Which value of the pressure brings Mg3H4Se5 (P-3m1) to the wanted lattice parameter a

My goal was a lattice parameter a of 4.010 Å for Mg3H4Se5 (P-3m1), within 0.008 Å, by adjusting the pressure. I did the calculations in UPET at the PET-OMat-S+D3(BJ) level. I can't choose the setting freely. The runs can be done at 0, 2, 4 and 6 GPa and at no other values.

My first run, at 6 GPa, gave 3.914 Å.
The value so far was too low. Since pressure usually shortens the lattice parameters, I knew which side to go to, and the next run at 2 GPa gave 4.009 Å.
This is close enough to 4.010 Å, and the search ended with that run.